For Ni2CuAg3Sn2 (Pm), we search for the biaxial strain in the (001) plane that gives an in-plane stress of -3.0 GPa, within 0.3 GPa. Each run uses PBEsol in VASP. We pick the answer from -2, -1, +1 and +2 %, because those are the only settings we can run.

We begin with +1 %, which gives 1.4 GPa.

With the value too high, we turn to -2 %, because more stretching needs more tensile stress. This run gives -3.2 GPa.

That is within the tolerance, so no further runs are needed.

Interpolation between the runs places an exact -3.0 GPa at roughly -1.87 %.